Biaxial strain in the (0001) plane as a control on the mean nearest-neighbour distance of ZrRuN2 (R-3m)

The aim here is to find the biaxial strain in the (0001) plane at which ZrRuN2 (R-3m) attains a mean nearest-neighbour distance of 2.2096 Å, to within 0.0020 Å. The mean nearest-neighbour distance is computed with PBE in Quantum ESPRESSO. It should be kept in mind that the calculations were restricted to -2, -1, 0, +1 and +2 %.

The search opens with a run at 0 %, which gives 2.1981 Å.

The current value is too low, and the physics offers a clear guide here: stretching a crystal usually moves its atoms apart. Following this, the search turns to +1 %, where the value is 2.2104 Å.

With the result now inside the tolerance, the search ends. It required two runs in all.

Interpolated between the runs, the setting for exactly 2.2096 Å is about +0.93 %.